Here we go through 15 crystals that contain aluminium, calculating the density of one at a time with PBE in VASP, until one reaches 3.75 g/cm³ within 0.20 g/cm³.

Below, each candidate is shown with its mean atomic mass, which is known beforehand.

| candidate | structure | mean atomic mass (u) |
|---|---|---|
| AlNiCuW | P4mm | 83 |
| Al4SbAs2P | Cm | 51 |
| ZnAlInS4 | R3m | 48 |
| Al2In4As3N3 | Cm | 65 |
| AlGaIn2P4 | Fmm2 | 56 |
| ScAlGaInN4 | P1 | 39 |
| Ti3Al2W3C4 | P3m1 | 66 |
| Nb3Al | Pm-3n | 76 |
| AlSb3P4 | Pmm2 | 65 |
| Al6CoNi2 | P-3m1 | 38 |
| AlGa2In3N6 | Cm | 50 |
| Sc3AlIn2N6 | P3m1 | 40 |
| Al3NiRhRu | P4mm | 57 |
| Al3Co | P4_2/mnm | 35 |
| AlInSbP | P3m1 | 74 |

For crystals that contain aluminium, earlier results suggest that the mean atomic mass and the density tend to rise together. That helps in choosing which candidate to try.

The search begins with AlSb3P4. Its calculated density is 4.73 g/cm³.

The result is above the target. Next is Al3NiRhRu, with a lower mean atomic mass of 57 u, which gives 7.26 g/cm³.

The result for Al3NiRhRu moved away from the target, against the rule of thumb. So the mean atomic mass is not all that counts. We continue the search. We need a lower value, so we choose Al3Co with its lower mean atomic mass of 35 u. It gives 3.79 g/cm³.

So this is the crystal that matches the target of 3.75 g/cm³, and the search ends.